At which pressure does the volume per atom of SnSiO4 (C2) reach 16.42 Å³, within 0.20 Å³? We answer this with PBE calculations in VASP 6.6.1. Only the settings 0, 1.5, 3 and 4.5 GPa are available for runs.

The search begins at 0 GPa, with a result of 18.81 Å³. So far the result is too high. We know that pressure lowers the volume per atom. This points to 3 GPa as the next setting, which gives 16.34 Å³. The result lies within the tolerance, and the target of 16.42 Å³ is met after two runs.